## Finding the biaxial strain in the (001) plane that gives TeO2 (P2_12_12_1) a chosen strain normal to the plane

The aim here is a strain normal to the plane of -0.39 % for TeO2 (P2_12_12_1), to within 0.08 %, by adjusting the biaxial strain in the (001) plane. Each trial is a calculation with PBE in VASP. The calculations can only be carried out at a fixed set of settings, namely -1.5, -0.75, +0.75 and +1.5 %.

Starting at +1.5 %, the calculation returns -0.69 %. With the current result too low, physics offers a clear hint: a crystal that is stretched in a plane usually gets thinner across it. Following that hint, the search moves to -0.75 %, which gives 0.39 %. The last two points, joined by a straight line, suggest about +0.88 %. So the next run is at +0.75 %, the nearest setting, with a result of -0.34 %. This result is within the tolerance, which brings the search to an end.

Here are the same runs again, set out in a table in the sequence in which they were done.

\begin{tabular}{lr}
\hline
strain (\%) & normal strain (\%) \\
\hline
1.5 & -0.69 \\
-0.75 & 0.39 \\
0.75 & -0.34 \\
\hline
\end{tabular}